Calculations with LDA in VASP 6.6.1 were used to find the biaxial strain in the (001) plane at which MnFe (P4/nmm) has a Fermi velocity of 1.765 ×10⁵ m/s, within 0.020 ×10⁵ m/s. The geometries come from an earlier relaxation with PBEsol. Only the settings -1.5, 0, +0.75 and +1.5 % can be computed.

We started at +0.75 % and obtained 1.827 ×10⁵ m/s.

The value was too high, but one run cannot show the direction. We therefore ran a second calculation at -1.5 % and obtained 2.154 ×10⁵ m/s.

Drawing a straight line through the last two results gives about +1.18 % for the target. The closest setting available, +1.5 %, gave 1.763 ×10⁵ m/s.

This meets the tolerance. In total, the search required three runs.